The aim was to find which of 14 crystals of space group P6/mmm had a density of 12.38 g/cm³, within 0.40 g/cm³. The density was calculated with PBE in VASP 6.6.1 for one candidate at a time. The mean atomic mass of each candidate was already known and is listed in the following table.

| candidate | mean atomic mass (u) |
|---|---|
| CaHf3O2 | 101.3 |
| Ga2F | 52.8 |
| AlC | 19.5 |
| Sc2GaS | 47.9 |
| CaZr3N2 | 57.0 |
| TaNb2N3 | 68.1 |
| Hf2B | 122.6 |
| PtMo2 | 129.0 |
| OsO | 103.1 |
| TaWSi4 | 79.5 |
| Na2Ta | 75.6 |
| ZrBr2Cl | 71.6 |
| HfTeO4 | 61.7 |
| Mg4C3 | 19.0 |

Earlier work on crystals of space group P6/mmm had shown a general tendency for a higher mean atomic mass to accompany a higher density, and the search followed this tendency.

Starting with ZrBr2Cl, the calculation gave 3.33 g/cm³.

The value lay below the target, so the search moved to a higher mean atomic mass. For PtMo2, with 129.0 u, the calculation gave 13.59 g/cm³.

By a linear estimate from the two latest results, the target corresponds to a mean atomic mass of about 122.2 u. The closest remaining candidate, Hf2B at 122.6 u, yielded 12.29 g/cm³.

The value agreed with the target of 12.38 g/cm³, so this crystal was taken as the one sought.